The task here is to pick out, from 11 crystals of two elements, one with a minimum direct gap of 2.304 eV to within 0.100 eV. The minimum direct gap is calculated one crystal after another, using r2SCAN in GPAW. The geometries used here were relaxed with r2SCAN+D3(BJ) first.

Each candidate's mean atomic mass is already available. The list:

```
candidate         mean atomic mass (u)
GaS (P6_3/mmc)                   50.89
HfCl4 (P2/c)                     64.06
GaTe (P6_3/mmc)                  98.66
CdCl2 (R-3m)                     61.10
RuSe2 (Pa-3)                     86.34
PtO2 (CdI2 type)                 75.69
BaO (P4/nmm)                     76.66
Bi2Te3 (R-3m)                   160.15
HCl (I4mm)                       18.23
BrF3 (Cmc2_1)                    34.22
MoS2 (P6_3/mmc)                  53.36
```

The choice leans on earlier results for crystals of two elements, where a higher mean atomic mass has mostly meant a smaller minimum direct gap. HfCl4 goes first and comes out at 4.388 eV. The result is above the target, so the next candidate should have a higher mean atomic mass. GaTe has 98.66 u and comes out at 1.159 eV. The last two results, joined by a straight line, point to a mean atomic mass of about 86.39 u. Among the candidates left, RuSe2 is nearest, with 86.34 u, and gives 0.794 eV. Against the rule of thumb, RuSe2 moved away from the target. Mean atomic mass is a guide, not the whole story. To raise the result, we select PtO2, with a lower mean atomic mass of 75.69 u. Its value is 2.274 eV. This crystal fits the target of 2.304 eV. The search ends here.